### Selecting a crystal by band gap among crystals that contain magnesium

TPSS calculations in VASP are run one candidate at a time to find which of 11 crystals that contain magnesium has a band gap of 2.008 eV, within 0.100 eV.

From earlier calculations, the mean nearest-neighbour distance is known for every candidate:

| candidate | mean nearest-neighbour distance (Å) |
|---|---|
| MgZn2S3 (P3m1) | 2.364 |
| MgSnBiP (I2_12_12_1) | 2.657 |
| Mg2CdBi2 (P-3m1) | 3.003 |
| Mg2SnO4 (spinel) | 2.022 |
| Mg2TeS (P4/mmm) | 2.804 |
| Mg6Sb3As (R-3m) | 2.750 |
| KYMgN2 (P-4m2) | 2.425 |
| MgO (P6_3/mmc) | 2.024 |
| MgZnCd8Se10 (Pm) | 2.628 |
| Rb2Mg2SbP (P4mm) | 3.050 |
| SrMg2Bi2 (P-3m1) | 3.052 |

For crystals that contain magnesium, earlier results indicate that the band gap is mostly smaller where the mean nearest-neighbour distance is larger, which informs the choice of candidate. For the first candidate, Mg2TeS, the result is 1.204 eV. Too low. Next comes KYMgN2, whose mean nearest-neighbour distance is smaller at 2.425 Å, and it gives 1.111 eV. Against the rule of thumb, KYMgN2 lies further from the target, which shows that mean nearest-neighbour distance alone does not decide. The search continues. Mg2SnO4 follows, as its mean nearest-neighbour distance of 2.022 Å is smaller and the last result was too low. The result is 1.991 eV. The search is complete, since this crystal's result is within the tolerance.